Runs with r2SCAN in VASP 6.6.1 determine at which biaxial strain in the (110) plane the in-plane stress of Ge4SnTe2Se3 (I4mm) comes to -2.7 GPa, within 0.2 GPa. Runs are possible only at the following settings: -2, -1, +1 and +2 %.

Starting at -1 % gives -1.3 GPa. The current value is too high. It is known that more stretching needs more tensile stress. The next setting is therefore -2 %, giving -2.8 GPa. This meets the target within the tolerance. The search ends after two runs.